We search 12 films with (11-20) faces for an electron affinity of 3.62 eV, allowing a deviation of 0.10 eV. The calculations, one candidate at a time, use PBEsol in VASP.

Earlier calculations already give the band gap for each candidate, as listed in the following table.

```
candidate	crystal structure	film	band gap (eV)
MgO2(11-20)	R-3m	6.3 Å	2.4
AlIn4As5(11-20)	R3m	8.5 Å	1.0
ZnCdSe2(11-20)	P3m1	6.2 Å	1.9
In2SbP(11-20)	P3m1	4.4 Å	1.6
Li2AlAuAs2(11-20)	R3m	8.5 Å	0.5
AlBP2(11-20)	P3m1	3.5 Å	1.1
LaGdO3(11-20)	–	7 Å, La at the surface	2.5
AlGaBSb3(11-20)	P3m1	4.1 Å	1.2
Al2InSb3(11-20)	P3m1	4.4 Å	1.3
Cd2PI(11-20)	P3m1	10.9 Å	1.0
YSc2Cu3O6(11-20)	–	10 Å, Y at the surface	1.9
Ga3In2P5(11-20)	R3m	7.9 Å	1.2
```

Since earlier results for films with (11-20) faces show that those with a larger band gap mostly have a smaller electron affinity, we let the band gap guide our choice.

Our first choice is AlBP2(11-20). Its electron affinity is 4.45 eV. Since we are above the target, the next candidate should have a larger band gap. We choose In2SbP(11-20), whose band gap is 1.6 eV, and get 3.69 eV. This matches the target of 3.62 eV, so the search stops after two runs.